## Which of the crystals of space group C2/m that contain selenium has the wanted minimum direct gap

Among 8 crystals of space group C2/m that contain selenium, I looked for one with a minimum direct gap of 0.285 eV, within 0.020 eV. I calculated the minimum direct gap with r2SCAN in VASP, one candidate at a time. For reference, this table shows the formation energy of each candidate from earlier calculations.

```
candidate,formation energy (eV/atom)
Pb5SeS4,-0.67
Pb10SeS9,-0.68
CdSn5Se6,-0.44
Ge4Te3Se,-0.02
Pb2SeS,-0.67
Ge4TeSeS2,-0.08
Ge4Te2SeS,-0.05
Cd4PbSe5,-0.66
```

The choice of candidates follows earlier results for crystals of space group C2/m that contain selenium: there, those whose formation energy is higher mostly have a minimum direct gap that is smaller. For the first candidate, Pb10SeS9, I obtained 0.686 eV. Too high. I picked CdSn5Se6 next, with a higher formation energy of -0.44 eV/atom, and obtained 0.286 eV. The value is close enough to 0.285 eV, so this crystal is the one I wanted, found after two runs.